### Barium-doped crystals screened for a given change in volume per atom

The change in volume per atom was to come to 2.6 %, within 0.2 %, for one of 11 barium-doped crystals. The candidates were calculated singly with PBEsol in the unnamed plane-wave code. Each candidate's distance to the site's neighbours, known from previous calculations, is shown in the table below.

| candidate | crystal structure | defect | mean distance to neighbours (Å) |
|---|---|---|---|
| LaYO3 | R32 | Ba-doped, cell of 30 atoms | 2.66 |
| K2Ag8Te3Se3 | Pmm2 | Ba-doped, cell of 32 atoms | 3.88 |
| CsMn2P2 | I4/mmm | Ba-doped, cell of 25 atoms | 3.73 |
| CsAgF3 | I4/mcm | Ba-doped, cell of 30 atoms | 2.94 |
| SrYCoO4 | I4mm | Ba-doped, cell of 35 atoms | 2.67 |
| ZrO2 | P4_2/nmc | Ba-doped, cell of 48 atoms | 2.55 |
| MgO2 | Pa-3 | Ba-doped, cell of 48 atoms | 2.53 |
| SrCuO2 | Cmcm | Ba-doped, cell of 32 atoms | 2.69 |
| CaPdBN | P4/nmm | Ba-doped, cell of 64 atoms | 2.75 |
| SrMoO4 | I4_1/a | Ba-doped, cell of 48 atoms | 2.67 |
| Cs3RbF4 | Pm-3m | Ba-doped, cell of 32 atoms | 2.59 |

The choice was guided by earlier results for barium-doped crystals, in which a larger distance to the site's neighbours mostly went with a smaller change in volume per atom.

The first candidate was Ba-doped ZrO2, with a change in volume per atom of 3.7 %.

The result was too high. Next came Ba-doped SrCuO2, with a larger distance to the site's neighbours of 2.69 Å, which gave 1.9 %.

A straight line through the last two results put the target at a distance to the site's neighbours of about 2.64 Å. Of the candidates left, Ba-doped LaYO3 came nearest, at 2.66 Å, and gave 2.7 %.

The search closed with Ba-doped LaYO3, whose value of 2.7 % met the target of 2.6 %.